This brief records a search for the biaxial strain in the (010) plane that brings the volume per atom of LiAgS (Cmcm) to 16.652 Å³, to within 0.040 Å³, using LDA as implemented in VASP. Only the settings -2, -1, 0, +1 and +2 % are accessible to the calculations.

The run at 0 % returns 17.074 Å³.
At this stage the result is too high. It is known that stretching a crystal usually gives it more volume. The search therefore moves to −1 %, where the value is 16.852 Å³.
The straight line through the previous two results meets the target at about −1.9 %. Taking the nearest available setting, −2 %, the value obtained is 16.629 Å³.
With this result inside the tolerance, the search stops.

For reference, every run from the preceding account is given below in the sequence in which it was made.

```
strain (%)  volume per atom (Å³)
0                         17.074
−1                        16.852
−2                        16.629
```